Using PBEsol in VASP 6.6.1, we calculate the formation energy of 13 crystals of space group Cm, one at a time, until we find one at -1.392 eV/atom within 0.050 eV/atom.

For each candidate, the mean nearest-neighbour distance is already known from earlier calculations. The values are collected in the following table.

| candidate | mean nearest-neighbour distance (Å) |
|---|---|
| Al2GaCd3As3Se3 | 2.485 |
| ZrTi3S4O4 | 2.024 |
| Ni7IrSi8 | 2.284 |
| In4B2As3P3 | 2.209 |
| ScAl2Ga2InN6 | 1.944 |
| Au2HgSiTeSe3 | 2.445 |
| Ta3BiN4O4 | 1.967 |
| Al7BN8 | 1.791 |
| Al5Ga3As5N3 | 2.145 |
| GaCuTeSe | 2.550 |
| In4Sb3As | 2.731 |
| Nb3V3CN5 | 2.087 |
| Mg3Zn3Te2Se4 | 2.514 |

We can use what earlier results tell us about crystals of space group Cm. In these, the ones with a larger mean nearest-neighbour distance mostly also have a higher formation energy, and this steers the search.

Starting with Nb3V3CN5, we find a formation energy of -1.143 eV/atom. Too high. The next candidate should have a smaller mean nearest-neighbour distance, so we pick Ta3BiN4O4, with 1.967 Å, and get -1.399 eV/atom. This crystal matches the target of -1.392 eV/atom, so the search ends after two runs.